# Which of the point defects in crystals that contain germanium has the wanted change in volume per atom?

The aim here is to find, among 13 point defects in crystals that contain germanium, one with a change in volume per atom of −0.8 % to within 0.1 %. Each candidate is calculated in turn using rVV10 in the unnamed code.

The distance to the site's neighbours of every candidate is already known from earlier calculations. The table below collects these values.

```
candidate    crystal structure                      defect  mean distance to neighbours (Å)
Ge2Sn2Se3S                  Pm                    12.5% Tl                            3.098
Ge4TeSe2S                   Pm  As-doped, cell of 32 atoms                            2.605
Ge2Sb2Te5                P-3m1                      25% Pb                            3.293
Ge3Bi2Te6                   Cm  Sb-doped, cell of 33 atoms                            3.008
Y2Ge2Te5                 P-3m1  Sn-doped, cell of 36 atoms                            3.169
Ge2SeS                      Pm                    12.5% As                            2.583
GeSnI2Br2                 P2/m  Sb-doped, cell of 24 atoms                            3.082
GeBi2Sb2Se7               P3m1  Ti-doped, cell of 36 atoms                            2.691
GeBiSb3Se7                P3m1  Sn-doped, cell of 48 atoms                            2.974
GeSb2Te2Se2                R3m                    12.5% As                            2.823
GeSe                      Pnma                    6.25% Pt                            2.484
Sc2Ge2Te5                P-3m1  Sn-doped, cell of 36 atoms                            3.157
Ge3I5Br                   P3m1                    16.7% In                            3.158
```

The choice is guided by earlier results for point defects in crystals that contain germanium: those whose distance to the site's neighbours is larger mostly have a change in volume per atom that is larger.

1. The search opens with Ge2SeS with 12.5% As, and its change in volume per atom is −1.1 %.
2. That is too low, so we turn to a crystal with a larger distance to the site's neighbours: Ti-doped GeBi2Sb2Se7, whose distance to the site's neighbours is 2.691 Å. It gives −1.3 %.
3. Against the rule of thumb, the result for Ti-doped GeBi2Sb2Se7 moved away from the target, so the distance to the site's neighbours is clearly not all that counts. The search continues. Since the result is below the target, the next candidate should have a larger distance to the site's neighbours. We pick GeSb2Te2Se2 with 12.5% As (2.823 Å), which gives −0.8 %.

It therefore matches the target of −0.8 %, and the search is complete.